## Exercise: adjusting the biaxial strain in the (010) plane to set the minimum direct gap of YGa4InN6 (Cm)

The task is to find the biaxial strain in the (010) plane at which YGa4InN6 (Cm) has a minimum direct gap of 2.17 eV, within 0.04 eV. The calculations are carried out with HSE06@PBE in GPAW. The geometries come from an earlier relaxation with PBE. Calculations can only be run at the following settings: 0, +1.2, +2.4 and +3.6 %.

The first run, at 0 %, gives 2.44 eV.

At the extreme setting the value is too high. With no setting further out to try, the search has to continue on the opposite side, and +2.4 % is the next candidate. Its result is 2.24 eV.

A straight line through the last two runs reaches the target at about +3.2 %. The nearest available setting is +3.6 %, which gives 2.06 eV.

The search ends without a match. Settings +2.4 % and +3.6 % are neighbours and their results lie on either side of 2.17 eV, but both miss the tolerance. Of the two, +2.4 % comes closest with 2.24 eV. Joining the two results with a straight line gives an estimate of about +2.9 % for the target.